Using MACE-MPA-0 in MACE, we calculate the maximum zone-centre phonon frequency without LO shift of one candidate after another from 14 crystals of three elements until one comes within 20.00 cm⁻¹ of 244.50 cm⁻¹. The table below gives the mean atomic mass of each candidate, which is known in advance.

| candidate | structure | mean atomic mass (u) |
|---|---|---|
| Hf5WN6 | P4/mmm | 97 |
| Ta3WSi8 | Immm | 79 |
| Mg4ZnSe5 | C2/m | 56 |
| FeCoPt | I4mm | 103 |
| WMoN2 | P3m1 | 77 |
| HfV4N5 | Immm | 45 |
| YAg3Si2 | P6/mmm | 78 |
| NaCeO2 | I4_1/amd | 49 |
| Al4AsP3 | P-43m | 34 |
| MgZn4O5 | P6_3mc | 37 |
| NiCuSn2 | P3m1 | 90 |
| ZrSi7C8 | P3m1 | 24 |
| Ti5C2N3 | Immm | 31 |
| LiAgGe | P6_3/mmc | 62 |

The choice is guided by earlier results for crystals of three elements, in which those with a higher mean atomic mass mostly have a lower maximum zone-centre phonon frequency without LO shift.

1. The first candidate is MgZn4O5, whose maximum zone-centre phonon frequency without LO shift comes out as 540.93 cm⁻¹.
2. The result is above the target. We therefore move to a higher mean atomic mass and take YAg3Si2 (78 u), which gives 247.26 cm⁻¹.

YAg3Si2 meets the target with 247.26 cm⁻¹, after two runs.